Among 10 crystals of space group R3 that contain carbon, one with a band gap of 1.125 eV is sought. The tolerance is 0.070 eV. Calculations run one by one with VASP and PBE.

The volume per atom of every candidate is known from earlier calculations. It is listed below.

| candidate | volume per atom (Å³) |
|---|---|
| TiSi5C6 | 10.9 |
| NaLiMgC2O6 | 10.7 |
| TaSi5C6 | 11.1 |
| ZrSi5C6 | 11.3 |
| Zr6PC2N | 16.4 |
| SnC7 | 7.9 |
| HfSi5C6 | 11.3 |
| Zr6CN3 | 14.8 |
| Si5GeSnC5 | 12.9 |
| Si7C | 15.9 |

Earlier results for crystals of space group R3 that contain carbon show a trend. Those with a larger volume per atom mostly have a smaller band gap. This guides the choice of candidate.

The calculation for TiSi5C6 comes first. Its band gap is 1.674 eV. This is above the target. The next candidate should have a larger volume per atom. The choice is ZrSi5C6 (11.3 Å³), which gives 1.117 eV. This crystal meets the target of 1.125 eV. The search ends here.